The task is to find the pressure at which WS2 (P6_3/mmc) has a band gap of 1.79 eV, within 0.01 eV. I use GFN1-xTB calculations in tblite 0.8.0 for it. I can run the calculations at 0, 1, 2 and 3 GPa and at no other settings.

At 3 GPa, the first run comes out at 1.67 eV.

A value below the target came from the very first run, which used an extreme setting. Only the settings on the opposite side are left, and 1 GPa is tried next, giving 1.78 eV. It falls within the tolerance, which ends the search after two runs.